For LaS (rock salt), the share of S replaced by Se was sought at which the calculated Debye temperature equals 315.4 K within 3.0 K. All runs used PBEsol in VASP. Runs are restricted to 0, 25, 50, 75 and 100 %.

The first run, at 25 %, gives 299.2 K. With the result too low and no direction yet known, a second calculation at 0 % gives 316.4 K. That is close enough to 315.4 K, and the search concludes after two runs.